Here is our question. Which of 13 crystals of space group Pm-3m has an effective hole mass of 0.26 mₑ, within 0.03 mₑ? We calculate the effective hole mass for one candidate at a time, using r2SCAN in GPAW 26.7.0. For each candidate, the band gap has been calculated before. These values are collected below.

| candidate | band gap (eV) |
|---|---|
| Na3LiH4 | 4.105 |
| Li12Bi3Sb | 0.768 |
| Na4Br3F | 5.122 |
| Li12BiSb3 | 0.842 |
| Al4PN3 | 1.200 |
| Sr4SeS3 | 2.874 |
| Hf3TiO8 | 1.958 |
| Sr3AsBr3 | 1.897 |
| Hf3SnO8 | 1.151 |
| ZrHf3O8 | 3.969 |
| CsRb3H4 | 2.862 |
| Ca3AsI3 | 1.676 |
| Na4Br3Cl | 5.189 |

We can use earlier results for crystals of space group Pm-3m. In these, a larger band gap usually comes with a larger effective hole mass. So the band gap helps us choose. The first candidate is ZrHf3O8. Its effective hole mass comes out as 0.75 mₑ. The result is above what we want. We turn to Sr3AsBr3, which has a smaller band gap of 1.897 eV. Its calculation gives 0.42 mₑ. A linear estimate from the last two results places the target near a band gap of 0.892 eV. The closest remaining candidate is Li12BiSb3, at 0.842 eV, giving 0.28 mₑ. That is a match. The crystal meets the target of 0.26 mₑ, and the search ends after three runs.